At which share of Ni replaced by Cu does the volume per atom of Ni3O4 (Fd-3m) come to 10.260 Å³, within 0.040 Å³? We answer this with PBE calculations in VASP. Calculations are available only at 0, 33.3, 66.7, 83.3 and 100 %.

A first run at 33.3 % returns 9.867 Å³. Since the result falls short of the target and the direction of change is not yet known, a second run follows at 0 %, yielding 9.612 Å³. The linear estimate from the last two runs places the target near 85 %. We run at 83.3 %, the closest available setting, and obtain 10.255 Å³. This result lies within the tolerance, which ends the search after three runs.